Our target is a volume per atom of 28.931 Å³ for MgPbS2 (P3m1), with a tolerance of 0.200 Å³. The setting we vary is the pressure, and each run uses AM05 in SIESTA 5.4.2. The available settings are 0, 2, 4 and 8 GPa. Calculations at any other setting cannot be requested.

A first run at 2 GPa yields 27.535 Å³. The current value is too low. Since pressure lowers the volume per atom, the next setting has to lie on the side that corrects this, which is 0 GPa. It gives 28.890 Å³. That is close enough to 28.931 Å³ to fall within the tolerance, and the search stops after two runs.